Target: a Fermi velocity of 6.727 ×10⁵ m/s for ZnNiCu2 (P4/mmm), within 0.003 ×10⁵ m/s. Parameter: biaxial strain in the (001) plane. Method: PBEsol in SIESTA. Permitted settings for the runs: -1.6, -0.8, 0, +0.8 and +1.6 %.

A first calculation at 0 % yields 6.643 ×10⁵ m/s. Too low. With a single point the direction is undetermined, so -1.6 % is tried next and gives 6.490 ×10⁵ m/s. A straight line through the last two points meets the target at about +0.88 %, so the next run is at +0.8 %, the nearest available setting. It gives 6.725 ×10⁵ m/s. The deviation from the target is within the tolerance, which ends the search.

The table below gives the complete sequence of runs.

<table>
<tr><th>strain (%)</th><th>mean Fermi velocity (×10⁵ m/s)</th></tr>
<tr><td>0</td><td>6.643</td></tr>
<tr><td>-1.6</td><td>6.490</td></tr>
<tr><td>0.8</td><td>6.725</td></tr>
</table>